The task is to find, among 9 films that contain niobium, a crystal with a density of states near the Fermi level of 1.279 states/eV per atom, to within 0.040 states/eV per atom, calculating one candidate at a time with PBEsol in GPAW.

Earlier calculations provide the mean nearest-neighbour distance for all of the candidates, collected in this table:

| candidate | crystal structure | film | mean nearest-neighbour distance (Å) |
|---|---|---|---|
| ZrHfNbN3(110) | I4mm | 8.9 Å | 2.17 |
| NbAlN2(11-20) | R-3m | 4.3 Å | 2.05 |
| NbGa3(100) | I4/mmm | 5.7 Å | 2.68 |
| NbAl3(100) | I4/mmm | 7.6 Å | 2.69 |
| NbMo(010) | Cmmm | 4.5 Å | 2.64 |
| Nb2W3Si10(110) | – | 11 Å, Nb at the surface | 2.58 |
| Zr5Ti3Nb2(100) | – | 8 Å, Nb at the surface | 2.81 |
| Nb6C5(110) | C2/m | 4.5 Å | 2.06 |
| TiNb(100) | Cmmm | 4.8 Å | 2.71 |

We lean on earlier results for films that contain niobium here, which show that those with a larger mean nearest-neighbour distance mostly also have a higher density of states near the Fermi level.

Our first pick is ZrHfNbN3(110). It comes out at 0.360 states/eV per atom.

The value is too low. The next choice is therefore Zr5Ti3Nb2(100), which has a larger mean nearest-neighbour distance of 2.81 Å, and its result is 1.360 states/eV per atom.

Drawing a straight line through the last two points, the target should sit near a mean nearest-neighbour distance of 2.76 Å. The closest remaining candidate is TiNb(100), at 2.71 Å, which gives 1.488 states/eV per atom.

That went the wrong way: TiNb(100) takes us further from the target, which shows the mean nearest-neighbour distance alone doesn't decide it. We keep going. We're above the target, so we pick NbMo(010), whose mean nearest-neighbour distance of 2.64 Å is smaller. That gives 1.290 states/eV per atom.

This is the one we wanted, and the search ends after four runs.